The strain along [0001] under uniaxial stress at which Al2GaInP4 (R3m) reaches a target transverse strain

The transverse strain of Al2GaInP4 (R3m) is to be brought to −0.325 %, within 0.030 %, by adjusting the strain along [0001] under uniaxial stress. Each setting is calculated with PET-OMat-S+D3(BJ) using UPET. Calculations are available only at the following settings: -1.5, -0.75, +0.75 and +1.5 %.

Starting at −1.5 %, the result is 0.340 %. It is known that a crystal that is stretched in one direction usually shrinks across it. With the current value too high, the next run therefore uses +0.75 % and returns −0.152 %. A straight line through the last two runs reaches the target at about +1.54 %. The nearest available setting is +1.5 %, which gives −0.307 %. This value is acceptable, being within the tolerance, and the search concludes with three runs in all.